This search targets an elastic constant C12 of 36 GPa (within 4 GPa) among 9 crystals with the rock-salt structure. I calculate candidates one by one with rSCAN in VASP 6.6.1.

The table gives the mean nearest-neighbour distance of every candidate, as obtained in earlier calculations.

| candidate | mean nearest-neighbour distance (Å) |
|---|---|
| BaS | 3.22 |
| CdO | 2.36 |
| HfN | 2.25 |
| ZrAs | 2.73 |
| VN | 2.05 |
| ZrN | 2.29 |
| CaO | 2.40 |
| TiN | 2.12 |
| MgO | 2.09 |

Since earlier results for crystals with the rock-salt structure mostly pair a larger mean nearest-neighbour distance with a lower elastic constant C12, I use the mean nearest-neighbour distance to pick which candidate to try.

I begin with BaS and find an elastic constant C12 of 17 GPa. With the result below the target, I move to ZrAs, whose mean nearest-neighbour distance of 2.73 Å is smaller. The calculation gives 34 GPa. This crystal is the one sought, as its value is close enough to 36 GPa to meet the tolerance.